The search covers 9 films that contain oxygen and looks for an ionisation energy of 8.44 eV within 0.10 eV. Each candidate is calculated in turn with PBE+D3 in Quantum ESPRESSO 7.5. Geometries were relaxed with PBE in a preceding step.

The table lists the band gap for each candidate, taken from earlier calculations.

<table>
<tr><th>candidate</th><th>crystal structure</th><th>film</th><th>band gap (eV)</th></tr>
<tr><td>SiGeO4(010)</td><td>Cmmm</td><td>9.3 Å</td><td>1.842</td></tr>
<tr><td>ZnO(10-10)</td><td>wurtzite</td><td>14.2 Å</td><td>0.857</td></tr>
<tr><td>NaBiO2(001)</td><td>C2/c</td><td>9.6 Å</td><td>1.928</td></tr>
<tr><td>Cd2As2O7(110)</td><td>C2/m</td><td>16.7 Å</td><td>1.787</td></tr>
<tr><td>MgZnO2(10-10)</td><td>R-3m</td><td>5.3 Å</td><td>1.080</td></tr>
<tr><td>Lu2O3(0001)</td><td>P-3m1</td><td>17.3 Å</td><td>3.960</td></tr>
<tr><td>GeO2(001)</td><td>P4_2/mnm</td><td>5.8 Å</td><td>2.269</td></tr>
<tr><td>MgZn2O3(010)</td><td>Imm2</td><td>19.6 Å</td><td>1.527</td></tr>
<tr><td>SiO2(0001)</td><td>P3_221</td><td>7.4 Å</td><td>3.466</td></tr>
</table>

Within films that contain oxygen, candidates with a larger band gap have mostly shown a higher ionisation energy in earlier results, which directs the selection.

Starting with SiGeO4(010), the result is 7.53 eV. Since the value is too low, the next candidate is GeO2(001), whose band gap is larger (2.269 eV). Result: 8.06 eV. This is too low, so the next candidate has a larger band gap: SiO2(0001), with 3.466 eV. It gives 8.44 eV. With this crystal the target 8.44 eV is met, and the search ends after three runs.